### MoTeO6 (P4/mbm): reaching a target minimum direct gap by varying the pressure

Here I looked for the pressure that gives MoTeO6 (P4/mbm) a minimum direct gap of 0.90 eV, allowing a deviation of 0.02 eV. All runs used r2SCAN in VASP. Keep in mind that we can only run the calculations at 0, 5, 10, 15 and 20 GPa, so the answer has to be one of those settings.

A first run at 0 GPa gives 0.62 eV.

Starting at an extreme setting has a useful consequence here: the value was too low, so every remaining candidate lies on the same side. The next run used 10 GPa and returned 0.89 eV. Since this is within the tolerance, the search is finished, with two runs in total.